Searching crystals that contain caesium for a crystal with a given electronic permittivity

The search covers 12 crystals that contain caesium and stops at one whose electronic permittivity is 3.370, within 0.090. Calculations use PBEsol in VASP 6.6.1, one candidate per run. The table below collects the minimum direct gap of all candidates, as obtained in earlier calculations.

| candidate | minimum direct gap (eV) |
|---|---|
| Cs2PtF6 (Fm-3m) | 2.7 |
| Cs2SrV4O12 (P4/mmm) | 2.6 |
| CsNaCl2 (Cmcm) | 4.7 |
| Cs2TiAg2Se4 (P4_2/mcm) | 1.6 |
| CsKBr2 (P-3m1) | 4.2 |
| CsRbICl (P4mm) | 4.1 |
| CsNaMgSe2 (P-4m2) | 1.6 |
| CsCdCO3F (P-6m2) | 1.4 |
| CsPbF3 (R3c) | 3.3 |
| CsCdAs3O6 (R3) | 2.6 |
| Cs2TaNbO6 (Pmm2) | 2.7 |
| CsSbP2O8 (P-3) | 3.3 |

Among crystals that contain caesium, a larger minimum direct gap mostly goes with a lower electronic permittivity, according to earlier results. This guides the choice of candidates.

The first run, for Cs2PtF6, yields an electronic permittivity of 2.344.

Too low. The next candidate, CsNaMgSe2, has a smaller minimum direct gap of 1.6 eV and gives 4.783.

The result is too high, so the next candidate has a larger minimum direct gap: Cs2SrV4O12, with 2.6 eV. It gives 3.330.

The result is close enough to the target, and the search stops at this crystal.